Calculations with rev-vdW-DF2 in VASP are used to find the pressure that gives B6PN5 (P-62m) a density of 2.46 g/cm³, with a tolerance of 0.01 g/cm³. Runs are available at 0, 1.5, 3, 4.5 and 6 GPa and at no intermediate or further settings.

At 4.5 GPa, the first calculation gives 2.52 g/cm³. The result so far is too high. Since pressure raises the density, the next run used 3 GPa, which gave 2.46 g/cm³. This is sufficiently close to the target of 2.46 g/cm³, so the search ends after two runs.